**Finding the share of Sn replaced by Pb that gives LaSn3 (Cu3Au type) a desired lattice parameter a**

For LaSn3 (Cu3Au type), the share of Sn replaced by Pb is sought at which its lattice parameter a comes to 4.817 Å, within 0.008 Å, by means of PBE calculations performed with Quantum ESPRESSO. Calculations are available only at 0, 33.3, 66.7 and 100 %, so the answer can be given only in terms of these settings.

Starting at 33.3 %, the first run returns 4.875 Å. With the value too high and only one point available, it is unclear which way the setting should move, so a further run is made at 100 %, where the result is 4.980 Å. The last step went the wrong way, so the next run is made on the other side, at 0 %, giving 4.818 Å. This falls within the tolerance around the target of 4.817 Å, so the search closes after three runs.